To find the biaxial strain in the (11-20) plane that brings the density of GeSn2Te3 (P-3m1) to 6.296 g/cm³ (within 0.020 g/cm³), I ran a series of PBE calculations in the unnamed plane-wave code. The only settings I can do runs at are -2, -1, 0, +1 and +2 %.

I started at 0 % and got 6.179 g/cm³. The current value is too low. I went to -2 % because stretching a crystal usually lowers its density, and that run returned 6.343 g/cm³. From a linear estimate on the last two runs, the target should be at about -1.4 %. I went with -1 %, the nearest option, and it gives 6.266 g/cm³. Between the neighbouring settings -2 % and -1 %, the result crosses 6.296 g/cm³, yet both miss the tolerance. The best I have is -1 %, at 6.266 g/cm³. If you draw a straight line between the two, it reaches 6.296 g/cm³ at about -1.4 %.